Runs with PBEsol in the unnamed plane-wave code are used to find the biaxial strain in the (0001) plane at which the volume per atom of Cd3TeSe2 (P3m1) equals 31.1 Å³ within 0.1 Å³. Calculations are available only at the following settings: 0, +1, +2 and +3 %.

At 0 %, the result is 30.1 Å³.

So far the result is too low. It is known that stretching a crystal usually gives it more volume. The search therefore continues with +2 % and obtains 30.7 Å³.

A straight line through the last two runs reaches the target at about +3.3 %. The nearest available setting is +3 %, which gives 31.1 Å³.

Here the result meets the tolerance, and the search ends.